Here the goal is a density of 10.87 g/cm³ for LuInPd (P-62m), to within 0.01 g/cm³, by adjusting the biaxial strain in the (0001) plane. I did the calculations with PBEsol in the unnamed code. Runs are only possible at -2, -1, 0, +1 and +2 %, so I'll stick to those.

First I tried 0 %. That gives 10.81 g/cm³. At this point the value is too low. Since stretching a crystal usually lowers its density, I moved to -2 %, which gave 10.93 g/cm³. A straight line through the last two runs reaches the target at about -1.0 %. The nearest setting I can use is -1 %, which gives 10.88 g/cm³. That meets the target within the tolerance, after three runs.